Biaxial strain in the (100) plane needed for a chosen maximum zone-centre phonon frequency without LO shift in ZrSiTe (P4/nmm)

The question is which biaxial strain in the (100) plane gives ZrSiTe (P4/nmm) a maximum zone-centre phonon frequency without LO shift of 349.78 cm⁻¹, within 0.50 cm⁻¹. It was answered by calculations with PET-OMat-S+D3(BJ) in UPET. Calculations are available only at the following settings: -0.5, 0, +0.5 and +1 %.

The first run, at 0 %, gives 347.72 cm⁻¹.

That is too low, and one run alone does not show which way to move, so a second run was made at -0.5 %. It gives 350.02 cm⁻¹. This is within the tolerance of the target, so the search stops here after two runs.